Matching a target minimum direct gap within crystals that contain hafnium

Goal: among 11 crystals that contain hafnium, find one whose minimum direct gap is 0.581 eV, allowing 0.090 eV either way. We run PBE in GPAW for one candidate at a time. We start from the formation energy of the candidates, which earlier calculations have already provided.

| candidate | structure | formation energy (eV/atom) |
|---|---|---|
| Hf3TiO8 | C222 | -3.3381 |
| ZrHf3S8 | P-4m2 | -1.3247 |
| HfTiSi8C10 | Cm | -0.1396 |
| Hf2SiGeO8 | I-4m2 | -2.8062 |
| Cs2HfWCl6 | P-3m1 | -1.3143 |
| MgHfZnSe4 | C2/m | -0.9803 |
| Hf3N4 | I-43d | -1.3860 |
| Li5HfP3 | C2/c | -0.8155 |
| Zr3HfSe8 | Amm2 | -1.0754 |
| ZrHfGeO6 | P3m1 | -2.5449 |
| Hf2SN2 | P6_3/mmc | -1.7096 |

For crystals that contain hafnium, earlier results suggest that the formation energy and the minimum direct gap tend to move in opposite directions: a higher formation energy mostly means a smaller minimum direct gap. That guides which candidate to try.

First up is Zr3HfSe8, with a minimum direct gap of 0.469 eV. That is too low. The next candidate, Cs2HfWCl6, has a lower formation energy (-1.3143 eV/atom) and gives 0.627 eV. So this crystal matches within the tolerance, and the search stops here.